**Pressure required for a target minimum direct gap in LiGaSiO4 (C2/m)**

The question was at which pressure the minimum direct gap of LiGaSiO4 (C2/m) reached 4.19 eV, within 0.03 eV. It was answered with PBEsol calculations in VASP 6.6.1. Runs were available for 0, 4, 8 and 12 GPa, and only for these.

A first run was made at 0 GPa. It gave 3.54 eV. Next came 8 GPa, which gave 4.01 eV. It was chosen because the first run, made at an extreme setting, had given a value that was too low, leaving settings on one side only.

A linear estimate from the last two runs put the target at about 11.1 GPa. The run was made at 12 GPa, the closest setting available, and gave 4.21 eV. The search ended here, since the result was within the tolerance.

Every run mentioned above appears in the table that follows, ordered as it was carried out.

```json
[
  {"pressure (GPa)": 0, "minimum direct gap (eV)": 3.54},
  {"pressure (GPa)": 8, "minimum direct gap (eV)": 4.01},
  {"pressure (GPa)": 12, "minimum direct gap (eV)": 4.21}
]
```